This entry records a search among 8 films with (11-20) faces that contain phosphorus for one with a surface energy of 0.662 J/m², to within 0.020 J/m². Candidates are calculated one after another using MACE-MPA-0+D3(BJ) in MACE 0.3.16. For each candidate, the mean nearest-neighbour distance is available from earlier work and is summarised here.

```
candidate          crystal structure   film  mean nearest-neighbour distance (Å)
MgZnPI(11-20)                   P3m1  8.5 Å                                 2.41
Al2PN(11-20)                    P3m1  5.2 Å                                 1.96
Al3As2P(11-20)                  P3m1  4.0 Å                                 2.36
Al2SbP(11-20)                   P3m1  8.2 Å                                 2.41
Al3P2N(11-20)                   P3m1  5.4 Å                                 2.08
Ga4InAs2P3(11-20)                R3m  6.0 Å                                 2.38
In5Sb2AsP2(11-20)                R3m  8.7 Å                                 2.62
GaBP2(11-20)                     R3m  5.2 Å                                 2.02
```

Previous results for films with (11-20) faces that contain phosphorus point to an opposing tendency, namely that a larger mean nearest-neighbour distance mostly accompanies a lower surface energy. This informs the choice. The first calculation, for Al2PN(11-20), yielded 1.155 J/m². Too high. Following the rule of thumb, Al2SbP(11-20) was chosen next for its larger mean nearest-neighbour distance of 2.41 Å, and it gave 0.671 J/m². The result matches the target of 0.662 J/m², so this is the crystal that was looked for. The search took two runs.